**Search among crystals of space group P2/m for a target mean nearest-neighbour distance**

Sought is the crystal among 13 crystals of space group P2/m with a mean nearest-neighbour distance of 1.923 Å, within 0.030 Å. The mean nearest-neighbour distance is calculated one candidate at a time with PBEsol in VASP 6.6.1.

The mean atomic mass, already known for each candidate, is listed below.

| candidate | mean atomic mass (u) |
|---|---|
| Ti8Si5Ge3 | 46 |
| Al5Ni2Ru3 | 56 |
| Hf5NbN6 | 89 |
| LiCrF4 | 22 |
| ScVMo2 | 72 |
| ZrTaPt2Te8 | 140 |
| TaSbS5 | 66 |
| Fe2NiRu | 68 |
| TaW6Mo | 172 |
| WMo3 | 118 |
| LaAlAu3Si | 131 |
| YGa5N6 | 43 |
| FePdTe2Se2 | 96 |

Earlier results for crystals of space group P2/m show that those with a higher mean atomic mass mostly have a larger mean nearest-neighbour distance. This is used to guide the choice of candidates. The first candidate is LaAlAu3Si, with a mean nearest-neighbour distance of 2.746 Å. This is too high, so a crystal with a lower mean atomic mass is taken next: LiCrF4, with 22 u. It gives 1.912 Å. With 1.912 Å, LiCrF4 meets the target of 1.923 Å. In all, two runs were made.